This section determines, by MACE-MPA-0 calculations in MACE, the strain along [001] under uniaxial stress that brings the mean nearest-neighbour distance of Fe3Ni4Pt (P4/mmm) to 2.527 Å within 0.001 Å. Runs can be performed at -0.5, 0, +0.5 and +1 %, and at no other setting.

A first calculation at 0 % returns 2.530 Å. This is too high. A single run does not show the direction of change, so a second run is made at +1 %, giving 2.523 Å.

A straight line through the last two runs reaches the target at about +0.43 %. The nearest available setting is +0.5 %, which gives 2.527 Å. The tolerance is met, and no further runs are needed. The search took three runs.